Calculations with LDA in VASP are used to find the strain along [001] under uniaxial stress at which the birefringence of Mg3ZnO4 (P4/mmm) comes to -0.0621, to within 0.0020. Calculations are available only at -4.5, -3, -1.5 and 0 %.

Starting at -1.5 %, the calculation gives -0.0373. The value lies above the target, but with only one point the direction in which to proceed is undetermined. A run at -3 % gives -0.0507.

A straight line through the last two runs reaches the target at about -4.3 %. The nearest available setting lies at -4.5 %, where the result is -0.0616. With this result inside the tolerance, the search is complete after three runs.